Calculations with r2SCAN in VASP 6.6.1 were used to locate the biaxial strain in the (010) plane at which the mean nearest-neighbour distance of In3SbAs2 (Cm) came to 2.6760 Å, within 0.0020 Å. Only the settings 0, +0.75, +1.5 and +2.25 % were available for the calculations.

The first run, at +1.5 %, gave 2.6970 Å. It is known that stretching a crystal usually moves its atoms apart. As the current value was too high, 0 % was tried next and yielded 2.6756 Å. This met the target of 2.6760 Å within the tolerance, completing the search after two runs.